Which pressure brings WMo2N3 (P6_3/mmc) to the wanted lattice parameter a?

Our target is a lattice parameter a of 2.8331 Å for WMo2N3 (P6_3/mmc), within 0.0010 Å. We vary the pressure and calculate each setting with PBE in CP2K. We restrict the search to 0, 2.5, 5 and 7.5 GPa, since the setup allows runs at these settings only.

The first run, at 0 GPa, gives 2.8543 Å. The result so far is too high. Since pressure usually shortens the lattice parameters, the search moves to 5 GPa, which gives 2.8400 Å. A linear estimate from the last two runs puts the target near 7.4 GPa. We run the nearest available setting, 7.5 GPa, and get 2.8331 Å. This falls within the tolerance, which completes the search in three runs.